Searching crystals of space group Fm-3m for a target effective hole mass

Our goal is an effective hole mass of 0.157 mₑ, within 0.030 mₑ, among 12 crystals of space group Fm-3m. We run LDA in VASP on one candidate at a time.

We start from the minimum direct gap of each candidate, which earlier calculations provide. The table shows the values.

```
candidate  minimum direct gap (eV)
MgWPb2O6                       2.6
CaLi6Cl8                       6.0
CsTlF3                         2.2
BaSrZr2O6                      3.2
Ba2TaAsO6                      2.1
CsTlCl3                        1.1
HfTiSn2O6                      1.7
Cs2LiSbI6                      2.1
Ba2TaBiO6                      2.4
BaCaHf2O6                      3.5
Na3Sb                          0.6
Ba2TaSbO6                      1.5
```

Earlier results for crystals of space group Fm-3m show that those with a larger minimum direct gap mostly have a larger effective hole mass. We use this to guide the choice. The first candidate is MgWPb2O6, and its effective hole mass comes out as 0.432 mₑ. Since the result is too high, the next candidate should have a smaller minimum direct gap. We take Ba2TaSbO6 (1.5 eV) and get 0.308 mₑ. That is too high, so we move to a crystal with a smaller minimum direct gap: CsTlCl3, at 1.1 eV. It gives 0.484 mₑ. The result for CsTlCl3 breaks the rule of thumb, a reminder that the minimum direct gap is not the only factor. The search continues. To bring the result down, we choose Na3Sb, whose minimum direct gap of 0.6 eV is smaller. Its result is 0.170 mₑ. Its value is close enough to 0.157 mₑ, which makes it the crystal we wanted. The search took four runs.